## Searching among crystals that contain lanthanum for a chosen formation energy

Calculations with PBEsol in Quantum ESPRESSO 7.5 are made one candidate at a time, to find which of 16 crystals that contain lanthanum has a formation energy of -1.28 eV/atom, within 0.10 eV/atom.

Each candidate comes with a known mean atomic mass, shown in the following table.

\begin{tabular}{lr}
\hline
candidate & mean atomic mass (u) \\
\hline
LiLaNb2O7 (I-4m2) & 40.3 \\
La2MnAlSe6 (Fm-3m) & 83.4 \\
La2Zn6Sn3 (P-62m) & 93.3 \\
LaZnGa (P-6m2) & 91.3 \\
La3Sc2N5 (C2/m) & 57.7 \\
LaO (rock salt) & 77.5 \\
La2AlFeO6 (Fm-3m) & 45.7 \\
LaSc3 (Cu3Au type) & 68.4 \\
LaSb5O12 (R-3m) & 52.2 \\
LaYH2O4 (P-1) & 36.7 \\
LaYAl2O6 (P-3m1) & 37.8 \\
La4Al12CuAgAu2 (I4mm) & 72.2 \\
La5SbN4 (C2/m) & 87.2 \\
CaLa2TiO6 (P2\_1/c) & 46.2 \\
LaPO4 (I4\_1/amd) & 39.0 \\
LaRu3SiGe (P6/mmm) & 90.5 \\
\hline
\end{tabular}

A useful pattern holds for crystals that contain lanthanum in earlier results: a higher mean atomic mass mostly comes with a higher formation energy. The first candidate is LaRu3SiGe, and its formation energy comes out as -0.54 eV/atom. Since the value is above the target, LaO follows, its mean atomic mass of 77.5 u being lower. It returns -2.96 eV/atom. Going by a straight line through the last two results, the target should sit at a mean atomic mass of about 86.5 u. Next comes La5SbN4 (87.2 u), giving -1.27 eV/atom. This is the crystal the search was looking for, found after three runs.